# Locating a target volume per atom for HfTa2Nb3C6 (Cm) by scanning the biaxial strain in the (100) plane

The target is a volume per atom of 10.711 Å³ (within 0.040 Å³) for HfTa2Nb3C6 (Cm). Calculations with PBEsol in VASP 6.6.1 locate the required biaxial strain in the (100) plane. Within this study, simulations are restricted to -3, -1.5, 0, +1.5 and +3 %.

A first calculation at 0 % returns 11.165 Å³.

Physical reasoning sets the next step: stretching a crystal usually gives it more volume. As the value is too high, the search continues at -1.5 % and obtains 10.948 Å³.

The linear estimate from the last two runs is about -3.1 %. At -3 %, nearest to it, the result is 10.732 Å³.

Agreement with the target of 10.711 Å³ is within the tolerance, which concludes the search after three runs.

For reference, each run is given below in chronological order.

| strain (%) | volume per atom (Å³) |
|---|---|
| 0 | 11.165 |
| -1.5 | 10.948 |
| -3 | 10.732 |